One of 12 crystals of space group C2 that contain oxygen with a longitudinal speed of sound of 4.5 km/s, within a tolerance of 0.1 km/s, is sought. The candidates are calculated in turn with MACE-MPA-0, using MACE 0.3.16. Earlier calculations provide the volume per atom for every candidate. These values are collected in the following table.

| candidate | volume per atom (Å³) |
|---|---|
| Rb2NaTi2AgO6 | 15.90 |
| La3YTa2Nb2O16 | 13.82 |
| Li4AlGa3O8 | 11.53 |
| Mg3ZnGe4O12 | 11.41 |
| TaNb3Ga4O16 | 11.08 |
| LuInSi2O7 | 12.58 |
| Al3AsP2O12 | 14.26 |
| WSi3O8 | 17.43 |
| Na4IrRuO6 | 11.81 |
| SiC3O8 | 9.14 |
| Si2TeO3 | 19.03 |
| CdSi2SnO7 | 12.37 |

The selection makes use of the observation, from earlier results for crystals of space group C2 that contain oxygen, that a larger volume per atom is mostly accompanied by a lower longitudinal speed of sound. A value of 3.2 km/s results for WSi3O8, the first candidate. The value is too low. The next candidate is therefore Al3AsP2O12, whose volume per atom is smaller, at 14.26 Å³, and for which 4.9 km/s is obtained. A straight line through the last two results places the target at a volume per atom of about 15.01 Å³. Of the candidates left, Rb2NaTi2AgO6 comes nearest, with 15.90 Å³, and it gives 4.5 km/s. Since this value lies within the tolerance, the crystal is identified as the one that was sought, three runs having been made in all.